Share of In replaced by Al needed for the target effective hole mass of GaIn3P4 (P-43m)

Goal: the share of In replaced by Al at which the effective hole mass of GaIn3P4 (P-43m) reaches 0.327 mₑ, within 0.007 mₑ. Calculations with rSCAN in GPAW answer this. Relaxation of the structures was done earlier, with PBEsol. Runs are possible only at 0, 33.3, 66.7 and 100 %.

At 66.7 %, the first run gives 0.300 mₑ. The value is too low. With one run the direction is unknown, so we try 100 %, which gives 0.329 mₑ. The target, 0.327 mₑ, is met within tolerance. Search complete. By interpolation, the value would be exactly 0.327 mₑ at about 97.7 %.